For Fe4AsPCl2 (P4mm), the volume per atom should reach 17.022 Å³, within 0.030 Å³. The task is to find the biaxial strain in the (001) plane at which this happens. Each run is a PBE+D3(BJ) calculation in VASP. Results can be computed for 0, +1, +2 and +3 %, but not for any other setting.

The first run, at +2 %, gives 17.429 Å³. So far the result is too high. Since stretching a crystal usually gives it more volume, the next setting should be +1 %. The run with +1 % gives 17.224 Å³. I drew a straight line through the last two results. It meets the target at about 0.0 %. The nearest setting is 0 %, which gives 17.014 Å³. This is within the tolerance. The search is complete.